Finding the biaxial strain in the (001) plane that sets the in-plane stress of HfTi2NbSi4 (Pmmm)

This search finds the biaxial strain in the (001) plane for which the in-plane stress of HfTi2NbSi4 (Pmmm) equals 3.582 GPa within 0.400 GPa. Calculations: r2SCAN, the unnamed code. The available settings are -2.4, -1.2, +1.2 and +2.4 %. No other settings can be run.

At +1.2 %, the first run gives 1.971 GPa.

Because more stretching needs more tensile stress, a result that is too low calls for a move toward +2.4 %. That run gives 3.630 GPa.

The result meets the tolerance. We stop here.

For exactly 3.582 GPa, interpolation gives about +2.37 %.